The question here is which of 11 films with (100) faces has an ionisation energy of 5.05 eV, within 0.10 eV. The ionisation energy was calculated with r2SCAN in GPAW, for one candidate at a time. Below, the candidates are listed together with their band gap from earlier calculations.

| candidate | crystal structure | film | band gap (eV) |
|---|---|---|---|
| GeO2(100) | rutile | 8.9 Å | 2.9 |
| SiSn(100) | Imm2 | 8.4 Å, H-capped | 1.3 |
| AlGa2As3(100) | Imm2 | 10.0 Å | 1.1 |
| HfO2(100) | P4_2/nmc | 3.5 Å | 4.4 |
| GaAlAs2(100) | Pmn2_1 | 6.0 Å | 0.6 |
| RbKS3(100) | Cmc2_1 | 11.0 Å | 1.7 |
| Zn2CdSeS2(100) | I-4m2 | 9.9 Å | 2.2 |
| Ge2Sn(100) | C2/m | 18.9 Å, H-capped | 0.2 |
| SiO2(100) | I4_1/amd | 5.3 Å | 5.0 |
| Zn2CdS3(100) | Cmc2_1 | 11.9 Å | 2.7 |
| AlIn2SbAs2(100) | Imm2 | 6.5 Å | 0.5 |

For films with (100) faces, earlier results indicate that the ionisation energy is mostly higher where the band gap is larger. The choice of candidates follows this trend.

1. For the first candidate, GaAlAs2(100), the calculation yields an ionisation energy of 5.49 eV.
2. This is too high, so the next candidate should have a smaller band gap. We chose Ge2Sn(100), with a band gap of 0.2 eV, which gives 4.35 eV.
3. A straight line through the last two results puts the target at a band gap of about 0.4 eV. Of the candidates left, AlIn2SbAs2(100) comes nearest (0.5 eV), and it gives 5.09 eV.

This crystal satisfies the target of 5.05 eV, which ends the search.